The 16 crystals of space group Cm considered here are calculated one at a time with PBE+D3(BJ) in GPAW, until one gives a formation energy of -0.33 eV/atom within 0.03 eV/atom. Values of the mean nearest-neighbour distance from earlier calculations are given for each candidate in the table below.

```json
[
  {"candidate": "W2MoSeS5", "mean nearest-neighbour distance (Å)": 2.417},
  {"candidate": "Bi3SbTe3S3", "mean nearest-neighbour distance (Å)": 2.823},
  {"candidate": "MoSeS", "mean nearest-neighbour distance (Å)": 2.440},
  {"candidate": "ReMoSe2S2", "mean nearest-neighbour distance (Å)": 2.426},
  {"candidate": "GeSnSb4Se8", "mean nearest-neighbour distance (Å)": 2.780},
  {"candidate": "Sc3BiTe5Se", "mean nearest-neighbour distance (Å)": 2.809},
  {"candidate": "Mo3TeSe4S", "mean nearest-neighbour distance (Å)": 2.502},
  {"candidate": "In2Sb2Te3Se3", "mean nearest-neighbour distance (Å)": 2.815},
  {"candidate": "Ga2In4Se5S", "mean nearest-neighbour distance (Å)": 2.529},
  {"candidate": "YBi2SbS6", "mean nearest-neighbour distance (Å)": 2.673},
  {"candidate": "Nb2Br5Cl3", "mean nearest-neighbour distance (Å)": 2.481},
  {"candidate": "HfSnTeSe3", "mean nearest-neighbour distance (Å)": 2.721},
  {"candidate": "Bi4AsTe3SeBr", "mean nearest-neighbour distance (Å)": 2.954},
  {"candidate": "Sb6Te4Se3S2", "mean nearest-neighbour distance (Å)": 2.867},
  {"candidate": "Sb4TeSe4O", "mean nearest-neighbour distance (Å)": 2.631},
  {"candidate": "Bi4Te3S3", "mean nearest-neighbour distance (Å)": 2.923}
]
```

The choice is guided by earlier results for crystals of space group Cm, in which a larger mean nearest-neighbour distance is mostly accompanied by a higher formation energy.

The first calculation, for Mo3TeSe4S, yields -0.66 eV/atom.

The result falls short of the target. The next candidate is therefore HfSnTeSe3, whose mean nearest-neighbour distance is larger at 2.721 Å, and it yields -0.72 eV/atom.

With HfSnTeSe3, the search moves away from the target despite the rule of thumb, indicating that more than the mean nearest-neighbour distance matters. With the result below the target, Bi4AsTe3SeBr follows, having a mean nearest-neighbour distance of 2.954 Å, which is larger. Its result is -0.25 eV/atom.

Drawing a straight line through the two latest results gives a mean nearest-neighbour distance of roughly 2.914 Å. Bi4Te3S3, with 2.923 Å, is nearest among those remaining and returns -0.33 eV/atom.

That result is within the tolerance, and this crystal is therefore the one sought.